Band gap of GaInO3 (Cmc2_1) as a function of strain along [100] under uniaxial stress

At which strain along [100] under uniaxial stress does GaInO3 (Cmc2_1) reach a band gap of 1.855 eV, within 0.010 eV? This is determined by calculations with MS-B86bl in VASP 6.6.1. All structures had been relaxed beforehand using r2SCAN+D3(BJ). The data set contains runs at -1.5, -0.75, 0, +0.75 and +1.5 % and at no other settings.

A first calculation at 0 % gives 1.965 eV. The result is too high. A second point at -0.75 % is needed to establish the direction. It gives 2.013 eV. From the last two points, a straight line predicts the target at about +1.72 %. Running at +1.5 %, the nearest available value, gives 1.858 eV. This is within the tolerance, and the search ends.

For reference, the complete list of runs follows, ordered by time of execution.

<table>
<tr><th>strain (%)</th><th>band gap (eV)</th></tr>
<tr><td>0</td><td>1.965</td></tr>
<tr><td>-0.75</td><td>2.013</td></tr>
<tr><td>1.5</td><td>1.858</td></tr>
</table>